The aim is to find the biaxial strain in the (100) plane at which the density of AlIn3Sb2As2 (C2) reaches 5.271 g/cm³, within 0.008 g/cm³. This is determined with r2SCAN calculations in VASP 6.6.1. Runs are available at -1.6, -0.8, 0, +0.8 and +1.6 % and at no intermediate or further settings.

A first run at -0.8 % results in 5.312 g/cm³. It is known that stretching a crystal usually lowers its density. With the current value too high, this points to 0 % as the next setting. The run gave 5.271 g/cm³. This meets the target within the tolerance. The search stops here, with two runs made in total.